This entry determines, by calculations with LDA in VASP 6.6.1, the biaxial strain in the (110) plane that brings the density of Pb5Te2S3 (I4/mmm) to 8.27 g/cm³ within 0.02 g/cm³. Runs can be performed only at -0.75, 0, +0.75 and +1.5 %.

The initial run is made at 0 % and gives 8.17 g/cm³.

The value so far is too low. Since stretching a crystal usually lowers its density, the next setting is -0.75 %, which gives 8.28 g/cm³. The result meets the target within the tolerance, and the search stops here, after two runs.